The 11 films that contain strontium considered here are calculated one at a time with PBEsol in Quantum ESPRESSO, until one gives a surface energy of 1.469 J/m² within 0.030 J/m². Earlier calculations give the mean nearest-neighbour distance of every candidate, as set out in the following table.

```
candidate        crystal structure   film  mean nearest-neighbour distance (Å)
SrSiN2(010)                 P2_1/c  3.6 Å                                 1.84
SrAuSi3(100)                  I4mm  6.6 Å                                 2.63
SrAs2O6(11-20)               P-31m  9.8 Å                                 1.88
SrCu2Sb2(100)               P4/nmm  9.1 Å                                 2.70
SrSb2O6(10-11)               P-31m  7.0 Å                                 2.02
SrScSi2Sn2(010)               Amm2  6.4 Å                                 2.83
SrLa(11-20)                WC type  5.8 Å                                 3.65
SrB6(311)                    Pm-3m  5.0 Å                                 1.83
SrCa3O4(010)                  C2/m  8.6 Å                                 2.30
Sr4Sb2O(100)                I4/mmm  7.4 Å                                 2.82
SrZnCuGe2(100)               I-4m2  6.3 Å                                 2.60
```

In earlier results for films that contain strontium, those with a larger mean nearest-neighbour distance have mostly shown a lower surface energy. The search makes use of this.

The first calculation, for SrZnCuGe2(100), yields 1.068 J/m². The value lies below the target, so SrCa3O4(010), whose mean nearest-neighbour distance of 2.30 Å is smaller, is calculated next, giving 1.486 J/m². This crystal meets the target within the tolerance and is the one sought, found after two runs.